We want the pressure that brings the lattice thermal conductivity at 300 K of K2S (antifluorite) to 7.08 W/(m K), give or take 0.20 W/(m K). Calculations with PBEsol, run in VASP 6.6.1, are used to find it. The set-up allows 0, 1.5, 3 and 6 GPa only, so any answer has to come from one of these.

The first run, at 0 GPa, gives 3.73 W/(m K). As the opening run used the end-most setting and the result was too low, the search can only go one way from here. 1.5 GPa gave 5.62 W/(m K). The last two runs, joined by a straight line, point to roughly 2.7 GPa. Running at 3 GPa, the nearest available, gives 7.07 W/(m K). That is within the tolerance of the target, so the search stops here after three runs.